At which strain along [0001] under uniaxial stress does the mean nearest-neighbour distance of ZnCdSeS (P3m1) reach 2.460 Å, within 0.001 Å? Calculations with Stillinger-Weber in LAMMPS are used to answer this. Calculations are available at -2.4, -1.6, -0.8 and 0 % and at no other settings.

The search opens with a run at 0 %, which gives 2.465 Å.

With the current result too high, the next step follows from the fact that stretching a crystal usually moves its atoms apart. That step is −0.8 %, and its value is 2.460 Å.

With this result inside the tolerance, the search stops here, having taken two runs.